The pressure is to be found at which CuSbSO (R3m) has a minimum direct gap of 1.523 eV, within 0.010 eV. Calculations are done with PBEsol+D3 in GPAW 26.7.0. The geometries used here come from an earlier relaxation with PBE. No settings other than 0, 2, 4 and 8 GPa are available for runs.

At 0 GPa, the first result is 1.306 eV. The result from the first run, made at one end of the settings, is too low. The search is thus confined to one side, and 4 GPa follows. The value obtained is 1.451 eV. The direction was right, the step too short. The next run, at 8 GPa, gives 1.517 eV. The target is reached within the tolerance, and the search is stopped.

The table below lists the runs described above, in the sequence in which they were performed.

| pressure (GPa) | minimum direct gap (eV) |
|---|---|
| 0 | 1.306 |
| 4 | 1.451 |
| 8 | 1.517 |